Problem: which of the 14 films that contain copper has a maximum atomic spin moment of 0.80 μB, to within 0.06 μB? The maximum atomic spin moment is calculated with PBEsol in SIESTA 5.4.2, one candidate at a time.

Earlier calculations give the density of states near the Fermi level of each candidate, listed below.

```json
[
  {"candidate": "Ni2Cu(110)", "crystal structure": "–", "film": "7 Å, Cu at the surface", "DOS within 0.2 eV of the Fermi level (states/eV per atom)": 1.23},
  {"candidate": "Ni2Cu2Ru(001)", "crystal structure": "C2/m", "film": "12.2 Å", "DOS within 0.2 eV of the Fermi level (states/eV per atom)": 1.14},
  {"candidate": "NiCu(110)", "crystal structure": "P4/nmm", "film": "5.3 Å", "DOS within 0.2 eV of the Fermi level (states/eV per atom)": 1.32},
  {"candidate": "Co6Cu(11-20)", "crystal structure": "R-3m", "film": "6.1 Å", "DOS within 0.2 eV of the Fermi level (states/eV per atom)": 1.09},
  {"candidate": "Ni3Cu(111)", "crystal structure": "–", "film": "8 Å, Cu at the surface", "DOS within 0.2 eV of the Fermi level (states/eV per atom)": 1.38},
  {"candidate": "Co2Cu(001)", "crystal structure": "P2/m", "film": "18.2 Å", "DOS within 0.2 eV of the Fermi level (states/eV per atom)": 1.09},
  {"candidate": "CoCu3(11-20)", "crystal structure": "R-3m", "film": "7.5 Å", "DOS within 0.2 eV of the Fermi level (states/eV per atom)": 0.72},
  {"candidate": "CoCu2Ru(11-20)", "crystal structure": "P3m1", "film": "5.1 Å", "DOS within 0.2 eV of the Fermi level (states/eV per atom)": 0.98},
  {"candidate": "MnAl2Cu(110)", "crystal structure": "P4/mmm", "film": "4.0 Å", "DOS within 0.2 eV of the Fermi level (states/eV per atom)": 0.59},
  {"candidate": "CoNiCu(11-20)", "crystal structure": "P3m1", "film": "3.7 Å", "DOS within 0.2 eV of the Fermi level (states/eV per atom)": 1.33},
  {"candidate": "Ni6CuPt(111)", "crystal structure": "–", "film": "8 Å, Pt at the surface", "DOS within 0.2 eV of the Fermi level (states/eV per atom)": 1.61},
  {"candidate": "Co2Ni2CuPt(001)", "crystal structure": "–", "film": "10 Å, Cu at the surface", "DOS within 0.2 eV of the Fermi level (states/eV per atom)": 1.14},
  {"candidate": "CoCuAg(001)", "crystal structure": "–", "film": "11 Å, Ag at the surface", "DOS within 0.2 eV of the Fermi level (states/eV per atom)": 0.83},
  {"candidate": "CoCuAg2(100)", "crystal structure": "Ama2", "film": "4.3 Å", "DOS within 0.2 eV of the Fermi level (states/eV per atom)": 0.98}
]
```

In earlier results for films that contain copper, the density of states near the Fermi level and maximum atomic spin moment mostly move in opposite directions, a higher density of states near the Fermi level going with a smaller maximum atomic spin moment. This shapes the choice. The calculation for Co6Cu(11-20), taken first, gives 1.87 μB. Above target, so the next candidate has a higher density of states near the Fermi level. This is Ni6CuPt(111), at 1.61 states/eV per atom, giving 0.59 μB. Too low, so Ni3Cu(111) is tried next, with its lower density of states near the Fermi level of 1.38 states/eV per atom. Result: 0.53 μB. Ni3Cu(111) does not follow the rule of thumb: its result lies further from the target. Other factors besides the density of states near the Fermi level matter, and we continue. Since the value falls short of the target, we choose a lower density of states near the Fermi level: NiCu(110) (1.32 states/eV per atom), which gives 0.60 μB. Since the value falls short of the target, we choose a lower density of states near the Fermi level: Ni2Cu(110) (1.23 states/eV per atom), which gives 0.58 μB. Contrary to the rule of thumb, Ni2Cu(110) took the result further from the target. The density of states near the Fermi level alone does not decide the matter, and we go on. Since the value falls short of the target, we choose a lower density of states near the Fermi level: Ni2Cu2Ru(001) (1.14 states/eV per atom), which gives 0.78 μB. That matches the target within the tolerance, and the search is complete after six runs.